Finding the biaxial strain in the (010) plane that gives ZrWO5 (Pmn2_1) the wanted density

Let's find which biaxial strain in the (010) plane brings the density of ZrWO5 (Pmn2_1) to 5.79 g/cm³, within 0.01 g/cm³. The calculations use PET-OMAD-S in UPET. We can only run the calculation at a fixed set of settings, namely 0, +1.2, +2.4 and +3.6 %.

So first we try +2.4 %. That gives 5.70 g/cm³. The current value is too low. It is known that stretching a crystal usually lowers its density. Following that, the next setting is +1.2 %, with a result of 5.79 g/cm³. That meets the target of 5.79 g/cm³ within the tolerance. The search took two runs in total.